**SrSnO3 (Imma): setting the volume per atom through the choice of strain along [010] under uniaxial stress**

The question is at which strain along [010] under uniaxial stress the volume per atom of SrSnO3 (Imma) reaches 13.388 Å³, within 0.010 Å³. I approached it with PBEsol+D3(BJ) calculations in SIESTA 5.4.2. It should be said that the calculations are restricted to 0, +1.2, +2.4 and +3.6 %.

At 0 %, the calculation gives 13.297 Å³. At this point the result is too low. It is known that stretching a crystal usually gives it more volume, so the search moves to +2.4 %. This gives 13.469 Å³. A straight line through the last two runs reaches the target at about +1.3 %. The nearest available setting is +1.2 %, which gave 13.382 Å³. With the result inside the tolerance, the search stops at this point.